For SiC (P3m1), the strain along [1-100] under uniaxial stress is sought at which the extinction coefficient at 193 nm comes to 1.154, with a tolerance of 0.006. The runs are r2SCAN calculations performed in VASP 6.6.1. Within the present scheme, calculations are possible exclusively at -2, -1, 0, +1 and +2 %.

The search begins at +2 %, where the value is 1.243. The search began at an extreme of the available settings. The value obtained there was too high, which leaves only settings on one side. Of these, +1 % is taken next and gives 1.204. The straight line through the two most recent results meets the target at roughly -0.3 %. At 0 %, the nearest setting that can be used, the calculation gives 1.176. A straight line through the last two runs reaches the target at about -0.8 %. The nearest available setting, -1 %, gives 1.158. With this result inside the tolerance, the search ends.